The goal is a lattice parameter a of 3.105 Å for V (bcc), give or take 0.010 Å. The question is what share of V replaced by W gets there. We use PBEsol calculations in VASP to find out. Runs were possible at a fixed set of settings only. These were 0, 25, 50, 75 and 100 %.

The search begins at 50 %, with a result of 3.050 Å.

This falls short of the target. A single run cannot show the trend, so we test 0 %. It gives 2.959 Å.

Draw a straight line through the last two points. It reaches the target near 80 %. At 75 %, the nearest option, the result is 3.108 Å.

This is close enough to the target of 3.105 Å. The search stops after three runs.

The table below lists every run described above, in the order they were made.

```
share replaced (%)  a (Å)
50                  3.050
0                   2.959
75                  3.108
```